The question: which of 9 crystals of space group R3m has a longitudinal speed of sound of 4.349 km/s, within 0.100 km/s? We calculate the longitudinal speed of sound with PBEsol in VASP, one candidate at a time. The table lists the mean nearest-neighbour distance of each candidate, as known from earlier calculations.

| candidate | mean nearest-neighbour distance (Å) |
|---|---|
| InBAsN | 1.83 |
| InBPN | 1.81 |
| Al7Sb2As4P | 2.47 |
| VCu3SeS3 | 2.24 |
| MgGeN2 | 1.88 |
| NbCu3SeS3 | 2.32 |
| Si3Ge | 2.36 |
| InBSbN | 1.89 |
| MgCd3Se3S | 2.57 |

For crystals of space group R3m, earlier results suggest a simple rule: a larger mean nearest-neighbour distance mostly means a lower longitudinal speed of sound. We follow it here. We begin with InBSbN, which gives 5.002 km/s. Since the result is above the target, we pick VCu3SeS3, with a larger mean nearest-neighbour distance of 2.24 Å. Result: 4.289 km/s. So this is the crystal we wanted, and the search ends here.